Target: a surface energy of 2.9 J/m², within 0.1 J/m², among 12 films with (100) faces. Calculations run one candidate at a time, with PBEsol in the unnamed plane-wave code. Earlier calculations give the mean nearest-neighbour distance of every candidate:

```
candidate        crystal structure    film  mean nearest-neighbour distance (Å)
CaZnBiF(100)                P4/nmm   8.4 Å                                2.443
Zn2CdTe3(100)                I-4m2   6.6 Å                                2.632
YCu2(100)                     Imma   4.2 Å                                2.547
Zn5Se2S3(100)                   C2   4.3 Å                                2.238
Ta2CN(100)                    Imm2   6.0 Å                                2.094
NiPdSi2(100)                Pmn2_1   5.1 Å                                2.277
Co3Pd2PtO6(100)               C2/m   9.8 Å                                1.897
MnFeB2(100)                 Pmn2_1   4.4 Å                                1.922
Zr3Hf2N5(100)                 C2/m  18.5 Å                                2.187
Cu2SiTe3(100)                 Imm2   6.3 Å                                2.487
Ca4Bi2O(100)                I4/mmm   4.7 Å                                2.635
Nb5V2(100)                    C2/m  13.9 Å                                2.575
```

The choice follows earlier results for films with (100) faces: those with a larger mean nearest-neighbour distance mostly have a lower surface energy.

First candidate: Zn2CdTe3(100), with a surface energy of 0.3 J/m². Since the value is too low, Ta2CN(100) is tried next for its smaller mean nearest-neighbour distance of 2.094 Å. It gives 3.2 J/m². Following a straight line through the last two results, a mean nearest-neighbour distance of about 2.150 Å should fit. Zr3Hf2N5(100), with 2.187 Å, is the nearest remaining and gives 2.9 J/m². That matches the target of 2.9 J/m² within the tolerance. Search done after three runs.